**Crystals of three elements: selection by longitudinal speed of sound**

Question: which of 10 crystals of three elements has a longitudinal speed of sound of 7.043 km/s, within 0.100 km/s? The longitudinal speed of sound is calculated with r2SCAN in VASP, one candidate at a time. Each candidate's mean nearest-neighbour distance, as found in earlier calculations, is given in the table.

| candidate | mean nearest-neighbour distance (Å) |
|---|---|
| LaGaO3 (cubic perovskite) | 2.10 |
| CaSnO3 (R-3) | 2.11 |
| AgGaS2 (I-42d) | 2.35 |
| Ga4CoIr3 (Im-3m) | 2.60 |
| Cs2PtF6 (Fm-3m) | 2.23 |
| Al3As2P (P3m1) | 2.41 |
| PdPt3S4 (Fmmm) | 2.32 |
| Al2SbAs (R3m) | 2.52 |
| AlGaO3 (cubic perovskite) | 1.96 |
| Th2AsP (P4/mmm) | 3.12 |

The choice uses a trend from earlier results for crystals of three elements: where the mean nearest-neighbour distance is larger, the longitudinal speed of sound is mostly lower. The first candidate is Ga4CoIr3. Its longitudinal speed of sound comes out as 4.756 km/s. Too low, so next a crystal with a smaller mean nearest-neighbour distance: CaSnO3, at 2.11 Å. It gives 6.572 km/s. Linear estimate from the last two results: mean nearest-neighbour distance about 1.98 Å. The nearest remaining candidate, AlGaO3 at 1.96 Å, gives 7.626 km/s. By a straight line through the last two points, the target lies near a mean nearest-neighbour distance of 2.04 Å. LaGaO3, with 2.10 Å, comes closest and gives 7.074 km/s. That is the crystal we were looking for, found after four runs.